To find the biaxial strain in the (001) plane at which TiO2 (C2/m) has a mean nearest-neighbour distance of 1.906 Å (within 0.001 Å), I ran a series of Buckingham calculations with LAMMPS 22 Jul 2025. Keep in mind that the available settings are limited to 0, +0.8, +1.6 and +2.4 %.

The search begins at 0 %, which gives 1.885 Å. Because stretching a crystal usually moves its atoms apart, a result that is too low points toward +1.6 %. Running that setting gives 1.899 Å.

Following a linear estimate based on the last two runs, the target lies near +2.40 %. The nearest available choice, +2.4 %, gives 1.907 Å. That is within the tolerance of the target, so the search stops here.